We seek the share of Al replaced by In at which Al5GaN6 (P31m) has a volume per atom of 13.7 Å³, to within 0.2 Å³. The volume per atom is calculated with PBEsol using VASP 6.6.1. Consider only 0, 20, 60, 80 and 100 %, since runs at any other setting are not possible here.

Start with 100 %. The result is 14.7 Å³. At the outermost setting the value is too high. The remaining candidates all lie on one side, and the next is 60 %. This run gives 12.9 Å³. From the last two runs, a linear estimate gives 78 %. The run at the nearest setting, 80 %, yields 13.8 Å³. The result is within the tolerance of the target value, so no further run is needed. The search took three runs.